# SiGeSnO6 (P1): search over biaxial strain in the (001) plane for a target volume per atom

The question was at which biaxial strain in the (001) plane the volume per atom of SiGeSnO6 (P1) came to 14.33 Å³, within 0.05 Å³. This was answered by r2SCAN calculations in the unnamed code. The runs were limited to -4.5, -3, -1.5 and 0 %. No other settings were possible.

The series began at -1.5 %, with a result of 14.03 Å³. Result too low. Because stretching a crystal usually gives it more volume, the search moved to 0 %, which returned 14.35 Å³. That met the target within the tolerance. The search was closed after two runs. By interpolation between the runs, the setting for exactly 14.33 Å³ was about -0.09 %.